The target is a volume per atom of 29.32 Å³, within 0.50 Å³. There are 9 crystals that contain tin to choose from. Each is calculated in turn with PBE in VASP 6.6.1. The mean atomic mass is known for all candidates. It is listed below.

```
candidate            mean atomic mass (u)
Ca2SnTeO6 (C2/m)                    42.25
Si2Ge4SnPb (I-4)                    84.07
ZnCo2Ni2Sn11 (P2/m)                100.40
GeSn2Te2Se (P2_1/m)                107.37
Ti5VSn3 (P6_3/mcm)                  71.82
HfSn2N4 (Pm)                        67.42
PbSnS2 (P4/mmm)                     97.51
MgAg4Sn (F-43m)                     95.75
SrSnSe2 (Fd-3m)                     91.07
```

For crystals that contain tin, earlier results link the mean atomic mass and the volume per atom. A higher mean atomic mass mostly means a larger volume per atom. The choice of candidates follows this rule.

1. We start with MgAg4Sn, which gives 20.18 Å³.
2. The value falls short of the target. GeSn2Te2Se, whose mean atomic mass is higher at 107.37 u, is calculated next. It gives 29.49 Å³.

This crystal is the one we looked for. The search ends here.